Locating the biaxial strain in the (001) plane at which Pb3Se2S (Immm) attains a prescribed minimum direct gap

For Pb3Se2S (Immm), the aim is to find the biaxial strain in the (001) plane at which the minimum direct gap comes to 0.51 eV within 0.01 eV. Calculations with PBE, carried out in FLEUR, settle the matter. The search is confined to the settings -1.2, 0, +1.2 and +2.4 %, since these are the only ones at which a run can be made.

We begin at 0 %, where the calculation gives 0.44 eV.

This is too low, and since a single run does not show which way to go, a second run is made at +2.4 %. It gives 0.52 eV. The result falls within the tolerance of the target, and the search is complete after two runs.